Finding the strain along [0001] under uniaxial stress at which MgZnO2 (R-3m) reaches a given transverse strain

The target is a transverse strain of −0.420 % for MgZnO2 (R-3m), within 0.050 %, and the setting to find is the strain along [0001] under uniaxial stress. The runs used MACE-MPA-0 in MACE. The available settings for runs are -2, -1, +1 and +2 %, and no others.

At −2 %, the first run gives 0.488 %. The value so far is too high. Since a crystal that is stretched in one direction usually shrinks across it, the next run was +1 %, which gave −0.227 %.

Drawing a straight line through the last two results puts the target near +1.8 %. I ran the nearest setting, +2 %, and got −0.441 %. +2 % gives −0.441 %, which meets the target. The search took three runs.